At what share of C replaced by B does the lattice parameter b of ScTaC2 (Pmmn) come to 4.541 Å, within a tolerance of 0.002 Å? This is settled by calculations at the r2SCAN level in VASP. Calculations are, however, available only at 0, 6.25, 12.5 and 25 %, so the answer must be drawn from these settings alone.

At 25 %, the calculation yields 4.571 Å. 6.25 % is taken next, because the first run, made at the outermost setting, returned a value that was too high and so left only one direction open. The value at 6.25 % is 4.537 Å. With the target enclosed by the runs at 6.25 % and 25 %, the calculation is repeated at 12.5 %, which gives 4.549 Å. The available settings do not permit the target to be met. The results for 6.25 % and 12.5 %, which are neighbours, lie on either side of 4.541 Å, yet each misses it by more than the tolerance. 6.25 % gives the closest value, 4.537 Å. A straight line between the two results crosses the target at around 8.3 %.